This search covers 10 crystals of space group C2/m and looks for a band gap of 5.8 eV within 0.2 eV, using PBE0@PBE as implemented in GPAW for one candidate after another. The crystal structures were relaxed beforehand with PBE+D3(BJ), not with the method used for these values.

We have the mean atomic mass for all candidates in hand. Here it is.

| candidate | mean atomic mass (u) |
|---|---|
| Nb2O5 | 38 |
| Bi4Se3S3 | 117 |
| ZrHf2S6 | 71 |
| GaTe | 99 |
| Mg2SnBr6 | 72 |
| Mo2Se3S | 77 |
| Sn3Se4S2 | 82 |
| AlCl3 | 33 |
| WMoS4 | 68 |
| GeSnF8 | 34 |

Earlier results tell us that for crystals of space group C2/m, the band gap is mostly smaller when the mean atomic mass is higher. That guides the choice here. The first candidate is Bi4Se3S3. Its band gap comes out as 1.3 eV. Too low. The next candidate is ZrHf2S6, with a lower mean atomic mass of 71 u, and it gives 2.3 eV. To bring the value up we choose a lower mean atomic mass: AlCl3 has 33 u and gives 7.4 eV. Fitting a straight line to the last two results gives an estimated mean atomic mass of 45 u. Nb2O5, at 38 u, is the best match left. It yields 4.8 eV. Since we fell short, we look for a lower mean atomic mass. GeSnF8, at 34 u, gives 6.5 eV. End of search, five runs in total. To reach 5.8 eV, the crystal would need a mean atomic mass between 34 u and 38 u, as both the results and the search rule indicate. None of the remaining untried candidates lies there. The closest value we obtained was 6.5 eV, for GeSnF8.